For W2Mo3 (R-3m), we seek the pressure giving a mean nearest-neighbour distance of 2.689 Å, with a tolerance of 0.001 Å, from rSCAN calculations carried out in VASP. Calculations are available only at 0, 2.5, 5 and 10 GPa.

A first run at 10 GPa returns 2.675 Å. The value so far is too low. Since pressure usually brings the atoms closer together, the next run used 2.5 GPa, which gave 2.696 Å. The linear estimate from the last two runs places the target near 5.0 GPa. We run at 5 GPa, the closest available setting, and obtain 2.689 Å. The value of 2.689 Å at 5 GPa meets the target. In total, three runs were needed.

The table below lists every run described above, in chronological order.

| pressure (GPa) | mean nearest-neighbour distance (Å) |
|---|---|
| 10 | 2.675 |
| 2.5 | 2.696 |
| 5 | 2.689 |